# Searching crystals of space group R32 for a wanted maximum atomic spin moment

Here we have 9 crystals of space group R32, and we look for one with a maximum atomic spin moment of 4.20 μB, within 0.07 μB. The maximum atomic spin moment is calculated for one candidate at a time with PBEsol in the unnamed code.

From earlier calculations we already know the mean nearest-neighbour distance of each candidate. Here they are:

| candidate | mean nearest-neighbour distance (Å) |
|---|---|
| CrWMoN3 | 2.11 |
| CrBiO3 | 2.07 |
| MnFeC2O6 | 1.46 |
| MnZnO3 | 1.91 |
| LaAl2RuO6 | 1.97 |
| SrHfFe2O6 | 1.98 |
| Ba6Ni5O15 | 2.02 |
| LaLuFe2O6 | 2.00 |
| SrHfTi2O6 | 2.01 |

Earlier results for crystals of space group R32 show that those with a larger mean nearest-neighbour distance mostly have a smaller maximum atomic spin moment. We use this to guide our choice. We start with CrBiO3. Its maximum atomic spin moment comes out as 2.38 μB. To bring the value up, we go to a crystal with a smaller mean nearest-neighbour distance: MnZnO3, at 1.91 Å. This gives 2.24 μB. This time the rule of thumb did not work: the result for MnZnO3 moved away from the target. Other things besides the mean nearest-neighbour distance matter, and the search goes on. We are below the target, which points to a smaller mean nearest-neighbour distance. The next candidate is MnFeC2O6, with a mean nearest-neighbour distance of 1.46 Å, and it gives 4.15 μB. So this is the crystal we were looking for, and the search stops here after three runs.